### Tuning the maximum zone-centre phonon frequency without LO shift of TiH2 (I4/mmm) by pressure

Target: a maximum zone-centre phonon frequency without LO shift of 1401 cm⁻¹ for TiH2 (I4/mmm), within 5 cm⁻¹. Parameter: pressure. Method: PBEsol in VASP. Runs are limited to 0, 3, 6, 9 and 12 GPa.

Run 1 at 0 GPa gives 1375 cm⁻¹.

Because the first run was made at an end setting and gave a value below the target, the search can continue on one side only. The next run uses 3 GPa and gives 1401 cm⁻¹. The result is within the tolerance, so no further runs are needed. Total: two runs.